For AlSb (zinc blende), the ionisation energy depends on the thickness of a film with (110) faces. Using PBE in Quantum ESPRESSO, we search for the thickness of a film with (110) faces that gives 4.861 eV, within 0.010 eV. Consider only 4.4, 8.8, 13.2 and 17.6 Å, since runs at any other setting are not possible here.

The first run, at 13.2 Å, gives 4.824 eV.

The result falls short of the target. With only one run the direction is unknown, so we calculate at 4.4 Å as well and obtain 5.128 eV.

We next take 8.8 Å, between 4.4 Å and 13.2 Å, whose results enclose the target. It gives 4.861 eV.

This lies within the tolerance, and the search ends.